At which strain along [010] under uniaxial stress does the uniaxial stress of InAgBi (Imm2) come to -0.3 GPa, within 0.1 GPa? I used r2SCAN calculations in VASP 6.6.1 to find out. I can only run the calculation at the following settings: -2, -1, +1 and +2 %.

The first run, at +2 %, gives 0.6 GPa. The current value is too high. From physics, more stretching needs more tensile stress. The next setting is therefore -1 %, and there the value is -0.2 GPa. The run at -1 % gives -0.2 GPa and meets the target of -0.3 GPa, after two runs.